Goal: a density of states near the Fermi level of 1.32 states/eV per atom, within 0.03 states/eV per atom. Candidates: 11 films that contain titanium. Method: PBEsol in VASP 6.6.1, one candidate per run.

The table below gives the mean nearest-neighbour distance for each candidate. The values come from earlier calculations.

| candidate | crystal structure | film | mean nearest-neighbour distance (Å) |
|---|---|---|---|
| TiRuO4(001) | P2_1/c | 7.3 Å | 1.8763 |
| Ti3O2(10-11) | R-3c | 8.4 Å | 1.9981 |
| YTiGe(100) | P4/nmm | 8.0 Å | 2.7262 |
| Ti2NCl(10-10) | P-3m1 | 10.5 Å | 2.1300 |
| TiAl2(100) | Cmmm | 7.8 Å | 2.7326 |
| TiSi2(100) | Cmcm | 7.0 Å | 2.4656 |
| Ti2HgSn(110) | – | 7 Å, Hg at the surface | 2.8388 |
| HfTiN(100) | Cmmm | 7.0 Å | 2.0965 |
| TiIrO4(100) | Cmmm | 6.4 Å | 1.8997 |
| Ti2Pt6Si3Ge(100) | – | 7 Å, Ti at the surface | 2.4601 |
| TiTa2W2C5(110) | I4/mmm | 4.4 Å | 2.1062 |

Among films that contain titanium, earlier results link mean nearest-neighbour distance and density of states near the Fermi level. A larger mean nearest-neighbour distance mostly means a higher density of states near the Fermi level. We pick candidates on that basis.

The calculation for Ti2Pt6Si3Ge(100) comes first. It gives a density of states near the Fermi level of 0.53 states/eV per atom.

The value is too low. A larger mean nearest-neighbour distance should help, so we try Ti2HgSn(110) (2.8388 Å). It gives 1.32 states/eV per atom.

So this is the crystal we wanted. It meets 1.32 states/eV per atom.